The goal is to find, among 13 crystals that contain aluminium, a crystal whose minimum direct gap is 2.552 eV to within 0.100 eV. The minimum direct gap was computed with LDA in GPAW 26.7.0, candidate by candidate. Structural relaxation was done separately, with PBEsol, before any of these values were calculated.

The table lists the mean atomic mass of each candidate, which was known beforehand:

```
candidate	structure	mean atomic mass (u)
AlGaSbP	Pmm2	62.36
GaAl3N4	P3m1	25.84
ScAlBi2O6	R3	58.59
Al6MoO12	R-3	23.68
AlInS3	P6_3/mmc	47.60
Al3BiAs2	Imm2	73.30
LaAl2BiO6	I-42m	49.78
CaHfAl2O6	Imm2	36.85
Al5GaN6	P3m1	24.06
Al2O3	R-3c	20.39
AlAs	zinc blende	50.95
LuScAl2O6	Imm2	36.99
TaAlO4	P2/c	45.32
```

Among crystals that contain aluminium, the earlier data show mean atomic mass and minimum direct gap mostly moving in opposite directions: a higher mean atomic mass usually means a smaller minimum direct gap. The choice of candidates follows that.

1. Starting with CaHfAl2O6, the calculated minimum direct gap is 4.072 eV.
2. Too high. Moving to a higher mean atomic mass, the next candidate is AlAs (50.95 u), which gives 1.768 eV.
3. From the last two results, a linear estimate gives a mean atomic mass of about 46.15 u. Of the remaining crystals, TaAlO4 is nearest with 45.32 u. Its result is 3.803 eV.
4. A straight line through the last two results puts the target at a mean atomic mass of about 48.78 u. Of the candidates left, LaAl2BiO6 is closest (49.78 u), and it gives 2.561 eV.

It's within the tolerance, so this is the one. Total: four runs.